The search seeks, among 12 crystals of space group Cc that contain phosphorus, one with a minimum direct gap of 2.704 eV to within 0.070 eV, calculating each candidate in turn with HSE06@PBE in GPAW. The crystal structures were relaxed beforehand with PBEsol.

The mean atomic mass of each candidate is already known:

```
candidate,mean atomic mass (u)
Al3AsP2,36.3
BaPI,98.4
In3AsP2,80.2
Al3As2P,43.6
SrLa2P2Cl2,71.2
BaPCl,67.9
Al2AsP,40.0
Al2GaP3,36.1
Ga3AsP2,57.7
Ga3P2N,47.5
AlInAsP,61.9
ZnP2O6,24.8
```

The choice is guided by earlier results for crystals of space group Cc that contain phosphorus, in which the minimum direct gap is mostly smaller where the mean atomic mass is higher.

The first calculation, of AlInAsP, yields 2.018 eV.

To raise the result, Ga3P2N, with a lower mean atomic mass of 47.5 u, is calculated next: 1.976 eV.

With Ga3P2N the result moved away from the target, so mean atomic mass is an imperfect guide. Since the value is too low, Al3AsP2 follows, with its lower mean atomic mass of 36.3 u. The result is 2.397 eV.

A straight line through the last two results puts the target at a mean atomic mass of about 28.1 u. Of those left, ZnP2O6 comes nearest (24.8 u) and gives 6.876 eV.

From the last two results, a linear estimate gives a mean atomic mass of about 35.5 u. The closest candidate left is Al2GaP3 (36.1 u), which gives 2.672 eV.

The search ends here, as this crystal fulfils the requirement.